For YPdBi (half-Heusler), I look for the strain along [110] under uniaxial stress at which the mean nearest-neighbour distance comes to 2.914 Å, within 0.001 Å, using PBE in VASP. Keep in mind that the setup allows 0, +1, +2 and +3 % and nothing else.

I start at +3 % and get 2.901 Å. A value below the target came from the very first run, which used an extreme setting. Only the settings on the opposite side are left, and +1 % is tried next, giving 2.910 Å. From the last two runs, a linear estimate gives about +0.1 %. The nearest available setting is 0 %, and there I get 2.914 Å. This meets the target 2.914 Å within the tolerance, so no further runs are needed.

Here are all of those runs in one table, in the order I made them.

```
strain (%)  mean nearest-neighbour distance (Å)
3                                         2.901
1                                         2.910
0                                         2.914
```